Finding the strain along [001] under uniaxial stress that gives Si3Sn3N8 (Pm) a target band gap

At which strain along [001] under uniaxial stress does Si3Sn3N8 (Pm) attain a band gap of 1.660 eV, within 0.006 eV? PBEsol+D3(BJ) calculations in SIESTA address this. Before the present calculations, each structure was relaxed with HSE06. The accessible settings are limited to -1.6, -0.8, 0, +0.8 and +1.6 %.

Initially, at 0 %, the value is 1.752 eV. This is too high, and one run does not indicate the direction, so a second run at -1.6 % follows. It gives 1.785 eV. Going back the other way to +1.6 % gives 1.657 eV. Since this matches the target of 1.660 eV within the tolerance, no further runs are needed.